The aim was to find the biaxial strain in the (110) plane for which PbO (P4/nmm) has a density of 9.29 g/cm³, to a tolerance of 0.04 g/cm³. Calculations were carried out with LDA in SIESTA. Runs are available at -1.5, 0, +1.5 and +3 % and at no other settings.

An initial calculation at 0 % returned 9.55 g/cm³. It is known that stretching a crystal usually lowers its density. With the current value too high, the search moved to +3 %, where the result was 9.06 g/cm³. From a linear estimate through the last two runs, the target should be reached at roughly +1.6 %. At +1.5 %, the closest accessible setting, the value was 9.30 g/cm³. The result is within the tolerance, and no further runs were needed. In total the search took three runs.